This search targets a lattice parameter c of 5.5223 Å, within 0.0070 Å, for BaTiO3 (Amm2), varying the pressure. All runs use PBEsol in VASP. Calculations are available only at the following settings: 0, 2.5, 5 and 10 GPa.

At 0 GPa, the first run yields 5.6723 Å. It is known that pressure usually shortens the lattice parameters. As the value was too high, the search moved to 5 GPa, and the result was 5.5843 Å. A straight line through the last two runs reaches the target at about 8.5 GPa. The nearest available setting is 10 GPa, which gives 5.5241 Å. The result agrees with the target of 5.5223 Å within the tolerance, so no further runs were made.